MACE-MPA-0 calculations in MACE locate the share of Sb replaced by As that gives AlSb (zinc blende) a volume per atom of 28.2 Å³, within 0.3 Å³. The setup permits calculations at 0, 25, 50, 75 and 100 % and at no other settings.

At 100 %, the first run yields 23.4 Å³.

The first run takes the outermost setting and undershoots the target. With settings available on one side only, 75 % comes next and produces 24.7 Å³.

The straight line through the two latest runs hits the target at about 8 %. We take 0 %, the nearest setting, and obtain 29.9 Å³.

A linear estimate from the last two results points to roughly 25 %, so the next run goes to 25 %, the closest available setting, and returns 28.1 Å³.

The result lies within the tolerance, which ends the search after four runs.

The table below lists every run described above, in the order we made them.

```
share replaced (%)  volume per atom (Å³)
100                                 23.4
75                                  24.7
0                                   29.9
25                                  28.1
```